We seek the biaxial strain in the (110) plane at which Li (fcc) has a volume per atom of 21.122 Å³, to within 0.050 Å³, and determine it with PBEsol calculations in the unnamed code. Only a discrete set of settings can be examined here, namely 0, +1.2, +2.4 and +3.6 %.

Starting at +2.4 %, we find 20.742 Å³.

It helps here to recall that stretching a crystal usually gives it more volume. The value obtained so far is too low, so the next run uses +3.6 %, on the side this indicates, and yields 21.142 Å³.

This is close enough to the target, and no further run is needed.